For SiC (rock salt), the biaxial strain in the (001) plane is varied until the calculated Fermi velocity equals 5.10 ×10⁵ m/s within 0.01 ×10⁵ m/s. All runs use PBEsol in SIESTA. Calculations are available only at the settings 0, +1, +2 and +3 %.

At 0 %, the first calculation yields 5.07 ×10⁵ m/s. The result of the first run, made at an end of the range, is too low. Only settings on one side are left, and +1 % comes next, giving 5.10 ×10⁵ m/s. The result falls within the tolerance, which ends the search after two runs.